Here the biaxial strain in the (0001) plane is varied until the volume per atom of RbBiF6 (R-3) comes to 19.102 Å³, allowing 0.050 Å³ either way. Each run is a PBE calculation in GPAW 26.7.0. Only the following settings can be run: 0, +1, +2 and +3 %.

A first run at +3 % comes out at 19.764 Å³.

The value so far is too high. Since stretching a crystal usually gives it more volume, the next setting to try is +1 %, which gives 19.127 Å³.

That counts as a match for the target, and the search is finished after two runs.